The question here is at which biaxial strain in the (001) plane the mean nearest-neighbour distance of GaAlAs2 (P-4m2) reaches 2.4741 Å, within 0.0020 Å. We answer it with PBE calculations in CP2K. Runs can be done at -1.6, -0.8, 0, +0.8 and +1.6 %, but not at any setting in between or beyond.

At +0.8 %, the first result is 2.4972 Å. The value we have is too high, and we know that stretching a crystal usually moves its atoms apart. That points us to −0.8 %. This run gives 2.4821 Å.

A linear estimate from the last two runs points to about −1.65 %. We use −1.6 %, the nearest setting we can run, and obtain 2.4747 Å. That meets the target of 2.4741 Å. The search is complete after three runs.